Search among 13 crystals that contain arsenic for one with a transverse speed of sound of 2.775 km/s, with a tolerance of 0.100 km/s. The transverse speed of sound of each candidate is calculated in turn, with PET-OMat-S in UPET 0.3.1.

Previous calculations give these volumes per atom for the candidates.

\begin{tabular}{lrr}
\hline
candidate & structure & volume per atom (Å³) \\
\hline
In5Sb3As2 & I-4m2 & 33.694 \\
Ca3Ag3AsP2 & P3 & 20.755 \\
AlB3As4 & P-43m & 16.375 \\
Al8BiAs7 & Pmm2 & 24.625 \\
Ga5AsN4 & R3m & 13.648 \\
Ta3NbAsP3 & Cm & 16.385 \\
AlGaSbAs & R3m & 26.684 \\
MnAs2O6 & P-31m & 10.984 \\
Cs7K5In2As6 & Pm & 42.167 \\
ZnSiAsP & R3m & 21.007 \\
MgAl4As4Se & R3m & 24.177 \\
AlInAuAs3 & Cm & 25.988 \\
Ga2InAs2P & I-4m2 & 24.603 \\
\hline
\end{tabular}

For crystals that contain arsenic, past results show a larger volume per atom usually together with a lower transverse speed of sound. Candidates are picked accordingly. For AlB3As4, the first candidate, the calculated transverse speed of sound is 4.056 km/s. Too high. Next is AlGaSbAs, which has a larger volume per atom (26.684 Å³), giving 2.622 km/s. The two most recent results, joined by a straight line, point to a volume per atom of roughly 25.584 Å³. AlInAuAs3, with 25.988 Å³, is the nearest remaining candidate, and its calculation gave 1.179 km/s. Moving on, since the result for AlInAuAs3 went away from the target and does not fit the tendency. The volume per atom does not settle everything. With the value too low, Ca3Ag3AsP2 comes next for its smaller volume per atom of 20.755 Å³, and it gives 2.728 km/s. Found it. This crystal meets the tolerance after four runs.